Among 13 crystals of space group C2/m that contain platinum, we look for one whose Debye temperature equals 320.6 K, within 3.0 K, calculating one candidate after another with EAM in LAMMPS. The table below collects the mean nearest-neighbour distance of the candidates from earlier calculations.

| candidate | mean nearest-neighbour distance (Å) |
|---|---|
| AgAuPt2 | 2.7725 |
| Fe2PdPt | 2.6081 |
| CoNi2Pt3 | 2.5975 |
| Al2Cu2Pt | 2.6305 |
| Cu2AgPt | 2.6359 |
| Ni12Pd2Pt | 2.4974 |
| Fe4NiPd2Pt | 2.5951 |
| FeCo6Pt7 | 2.6120 |
| Ni2PdPt | 2.5963 |
| CoNi2Pt | 2.5045 |
| Co2Ni4Pt3 | 2.5286 |
| Pd2Pt3 | 2.7439 |
| Ag2Pt3 | 2.7344 |

Earlier results for crystals of space group C2/m that contain platinum show that those with a larger mean nearest-neighbour distance mostly have a lower Debye temperature. This guides the choice of the next candidate. The first candidate is AgAuPt2, with a Debye temperature of 213.1 K. The result lies below the target. We move to a smaller mean nearest-neighbour distance and take Co2Ni4Pt3 (2.5286 Å), which yields 292.8 K. To bring the result up toward the target, we choose a smaller mean nearest-neighbour distance: Ni12Pd2Pt with 2.4974 Å, giving 368.8 K. We next calculate CoNi2Pt, whose mean nearest-neighbour distance of 2.5045 Å lies nearest to the estimate of about 2.5172 Å from a straight line through the last two results. It gives 325.7 K. After four runs, the search stops without a crystal that meets the target of 320.6 K. The trend in the results and the guiding rule point to mean nearest-neighbour distance between 2.5045 Å and 2.5286 Å. No remaining candidate lies in that interval. CoNi2Pt comes closest, with 325.7 K.